### Choosing the pressure that gives LuYAl2O6 (I-42m) a target maximum zone-centre phonon frequency without LO shift

In this exercise we ask at which pressure the maximum zone-centre phonon frequency without LO shift of LuYAl2O6 (I-42m) reaches 839.2 cm⁻¹, within 4.0 cm⁻¹. We answer it with PBE calculations in the unnamed plane-wave code. Keep in mind that results can be obtained for 0, 5, 10, 15 and 20 GPa only, so those are the settings we can check.

The first run, at 0 GPa, gives 771.8 cm⁻¹. We began at one end of the range and got a value below the target. The search can only continue in one direction now. Trying 10 GPa gives 818.1 cm⁻¹.

A straight line through the last two runs reaches the target at about 14.6 GPa. The nearest available setting is 15 GPa, and it gives 839.4 cm⁻¹. The result falls within the tolerance, so the search is finished after three runs.

The table below lists every run described above, in the order in which it was made.

| pressure (GPa) | max. phonon at Γ, no LO shift (cm⁻¹) |
|---|---|
| 0 | 771.8 |
| 10 | 818.1 |
| 15 | 839.4 |